Finding the pressure that gives LiNbO3 (R-3c) the wanted mean nearest-neighbour distance

Goal: the pressure that brings the mean nearest-neighbour distance of LiNbO3 (R-3c) to 1.951 Å, within 0.006 Å. Each run is a calculation with PBE in VASP. Runs are possible only at the following settings: 0, 5, 10 and 20 GPa.

At 10 GPa the result is 1.915 Å. So far the result is too low. It is known that pressure usually brings the atoms closer together. That points to 5 GPa as the next setting, and it gives 1.948 Å. With this result inside the tolerance, the search is complete after two runs.